The goal is a Fermi velocity of 3.38 ×10⁵ m/s for ScTe (NiAs type), within 0.01 ×10⁵ m/s. We vary the strain along [0001] under uniaxial stress and calculate each setting with PBEsol in Quantum ESPRESSO 7.5. We pick the answer from -2.4, -1.2, 0, +1.2 and +2.4 %, because those are the only settings we can run.

Our first run uses 0 % and returns 3.52 ×10⁵ m/s. Since the value is too high and one point gives no direction, we add a run at +1.2 %, which yields 3.46 ×10⁵ m/s. From the last two runs, a linear estimate gives about +2.8 %. The nearest setting we can use is +2.4 %, and it gives 3.38 ×10⁵ m/s. That is close enough to the target of 3.38 ×10⁵ m/s, and the search ends.